# Required biaxial strain in the (001) plane for a target volume per atom in Al2Cu (I4/mcm)

For Al2Cu (I4/mcm), which biaxial strain in the (001) plane gives a volume per atom of 15.415 Å³ within 0.030 Å³? Calculations with PET-OMat-S in UPET 0.3.1 answer this. The calculations cover 0, +1, +2 and +3 %. No other settings are available.

Run 1 at +1 % gives 15.042 Å³. Current result: too low. From physics, stretching a crystal usually gives it more volume. So the search moves to +3 %. Result: 15.427 Å³. This falls within the tolerance, and the search is done.